## Finding the strain along [0001] under uniaxial stress that gives NaS (P6_3/mmc) a target transverse strain

To find the strain along [0001] under uniaxial stress that brings the transverse strain of NaS (P6_3/mmc) to 0.144 % (within 0.010 %), I ran a series of PBE+D4 calculations in CP2K. The only settings I can do runs at are -1, -0.5, +0.5 and +1 %.

At -0.5 % the first calculation gives 0.069 %. So far the value is too low. We know that a crystal that is stretched in one direction usually shrinks across it, so the next setting I tried was -1 %. It gave 0.139 %. This one is on target: -1 % gives 0.139 %. In total I needed two runs.